Finding the right strain along [001] under uniaxial stress for a chosen minimum direct gap in Al2Ga2GeO8 (Cm)

For Al2Ga2GeO8 (Cm), the aim is a minimum direct gap of 3.066 eV, within 0.007 eV. The question is what strain along [001] under uniaxial stress gets there, and PBEsol calculations in VASP 6.6.1 answer it. The search is confined to -2, -1, 0, +1 and +2 %, as these are the only settings at which runs can be made.

A first calculation is made at 0 %. It returns 3.004 eV.

Since the result falls short and one run cannot tell the direction, another run at +1 % is made. The result is 2.965 eV.

A linear estimate puts the target at about -1.6 %. With -2 % as the closest available setting, the calculation returns 3.067 eV.

With that, the target of 3.066 eV is met within the tolerance after three runs.